### Screening crystals that contain nitrogen by band gap

Among 15 crystals that contain nitrogen, one with a band gap of 5.6 eV to within 0.2 eV is sought. Each candidate in turn is calculated with HSE06 in the unnamed plane-wave code. All structures used here had first been relaxed with r2SCAN.

The candidates and their known mean atomic masses are as follows.

| candidate | structure | mean atomic mass (u) |
|---|---|---|
| Hf2CN | Pmmn | 96 |
| MgZn2C3N6 | C2/m | 23 |
| YZrN2 | R-3m | 52 |
| AlN | wurtzite | 20 |
| CuCSN | P6_3mc | 30 |
| YGa2N3 | P2_1/m | 45 |
| Ti3N2O3 | Cmcm | 27 |
| Ti4BN3 | Pm-3m | 31 |
| Y3Ga2InN6 | Cm | 50 |
| Ti2InN | P6_3/mmc | 56 |
| In5AsP3N | R3m | 76 |
| Mg2TaN3 | C2/m | 45 |
| WN | Cm | 99 |
| Ga2In5N7 | R3m | 58 |
| TiTaCN | Pmm2 | 64 |

Previous results for crystals that contain nitrogen show mean atomic mass and band gap mostly moving in opposite directions, those with a higher mean atomic mass having a smaller band gap. This guides the selection.

For TiTaCN, the first candidate, the calculated band gap is 0.0 eV. The result is too low. The next candidate therefore has a lower mean atomic mass: AlN, at 20 u, which gives 5.6 eV. With this result the search is complete after two runs, and this crystal is the one sought.